### The minimum direct gap of crystals of three elements compared with a target value

Among 13 crystals of three elements, the question is which has a minimum direct gap of 2.7 eV, within 0.1 eV. To answer it, candidates are calculated in turn with PW91 in GPAW 26.7.0. All structures were first relaxed with PBE. Only then were the listed properties calculated, with a different method. The mean atomic mass of each candidate is already known and is listed in the table below.

\begin{tabular}{lr}
\hline
candidate & mean atomic mass (u) \\
\hline
MgZnO2 (Pmc2\_1) & 30.4 \\
TiSiO4 (F-43m) & 23.3 \\
NaAuF4 (I4/mcm) & 49.3 \\
TiSiO4 (P2) & 23.3 \\
PbIBr (P4/nmm) & 138.0 \\
Hf5GeN8 (Pm) & 76.9 \\
Mg3Zn5O8 (Pm) & 33.0 \\
Al3Sb2As (P3m1) & 66.6 \\
LaCrO3 (R-3c) & 47.8 \\
Si3Ge3N8 (R3) & 29.6 \\
NbAlO4 (P2\_1/c) & 30.6 \\
RbAgS (I4/mmm) & 75.1 \\
AgGaS2 (I-42d) & 60.4 \\
\hline
\end{tabular}

For crystals of three elements, previous results suggest a simple guide: where the mean atomic mass is higher, the minimum direct gap is mostly smaller. The candidates are picked with this in mind.

We begin with TiSiO4 (P2). Its minimum direct gap comes out as 3.9 eV. The value is too high. A higher mean atomic mass should help, so AgGaS2 (60.4 u) is next. Its result is 0.9 eV. A linear estimate through the last two results gives a mean atomic mass of about 38.1 u. Next is Mg3Zn5O8, with 33.0 u, the closest among the remaining candidates. The result is 1.5 eV. Because this is too low, we try Si3Ge3N8, which has a lower mean atomic mass (29.6 u), and obtain 2.9 eV. Since the result lies above the target, we turn to a crystal with a higher mean atomic mass. This is NbAlO4, at 30.6 u, and it gives 2.0 eV. The result falls short, and the next choice is MgZnO2, whose mean atomic mass of 30.4 u is lower. It yields 2.1 eV. No crystal was found. Taken together, the computed values and the search rule indicate that the wanted mean atomic mass lies between 29.6 u and 30.4 u. None of the candidates not yet computed falls there. Of the crystals computed, Si3Ge3N8 came closest, with 2.9 eV.